**Screening crystals of space group C2/m that contain copper by Fermi velocity**

Among 12 crystals of space group C2/m that contain copper, we want one with a Fermi velocity of 11.170 ×10⁵ m/s, give or take 0.300 ×10⁵ m/s. The calculations use PBEsol in GPAW 26.7.0 and treat one candidate per run. Earlier calculations have already provided the volume per atom of these candidates. They are listed here.

| candidate | volume per atom (Å³) |
|---|---|
| In2CuSn | 21.774 |
| NiCu2Pt | 12.170 |
| In2Cu | 19.856 |
| CoCu | 10.947 |
| Cu2AgPt | 13.880 |
| MgCuS2 | 16.971 |
| Cu3Ag | 12.858 |
| Cu2PtRh | 13.107 |
| CdCuS2 | 18.462 |
| ZnCuS2 | 16.155 |
| In3Cu | 21.322 |
| Al3Cu | 14.827 |

For crystals of space group C2/m that contain copper, earlier results suggest that the Fermi velocity is mostly higher when the volume per atom is larger. The choice of candidates follows this trend.

The search begins with CoCu, whose Fermi velocity is 3.071 ×10⁵ m/s.

That is too low, so the next candidate has a larger volume per atom: In2Cu, with 19.856 Å³. It gives 10.760 ×10⁵ m/s.

From a straight line through the last two points, the target should lie near a volume per atom of 20.331 Å³. Among the remaining candidates, In3Cu (21.322 Å³) is closest, and it yields 10.476 ×10⁵ m/s.

The result for In3Cu moved away from the target, against the rule of thumb, so the volume per atom is not all that counts. The search goes on. Since the value is too low, we pick In2CuSn, whose volume per atom is larger at 21.774 Å³. The calculation gives 11.112 ×10⁵ m/s.

This crystal therefore meets the target of 11.170 ×10⁵ m/s, and the search is complete after four runs.